## Finding the share of C replaced by Si at which C (diamond) has the desired shear modulus

At what share of C replaced by Si does the shear modulus of C (diamond) reach 519 GPa, within 20 GPa? This is determined by calculations with WC in SIESTA. Runs can be carried out at the following settings only: 0, 12.5, 50, 87.5 and 100 %.

At 87.5 %, the first calculation yields 70 GPa.

Since the result lies below the target and the direction is not yet known, a second run is made at 100 %, giving 62 GPa.

Going the other way, to 50 %, gives 189 GPa.

The change was in the right direction but too small. A run further on, at 12.5 %, gives 337 GPa.

The last step went the right way but not far enough, so the next run is at 0 %. It gives 511 GPa.

This agrees with the target of 519 GPa within the tolerance. The search stops.